Finding the strain along [0001] under uniaxial stress at which Sc2AlGa3N6 (P3m1) reaches a target transverse strain

Which strain along [0001] under uniaxial stress gives Sc2AlGa3N6 (P3m1) a transverse strain of -0.15 %? We accept results within 0.03 %. The calculations use VASP 6.6.1 with PBEsol. We can only run the calculation at -2, -1, +1 and +2 %. No other settings are available.

At -1 %, the first run gives 0.17 %. So far the result is too high. Because a crystal that is stretched in one direction usually shrinks across it, the next setting is +2 %. It gives -0.30 %. We draw a straight line through the last two results. It meets the target near +1.0 %. We run at +1 %, the closest setting, and get -0.16 %. This is close enough to -0.15 %. The search ends after three runs.

The following table collects the runs described above. The first run made is at the top.

```
strain (%)  transverse strain (%)
-1                           0.17
2                           -0.30
1                           -0.16
```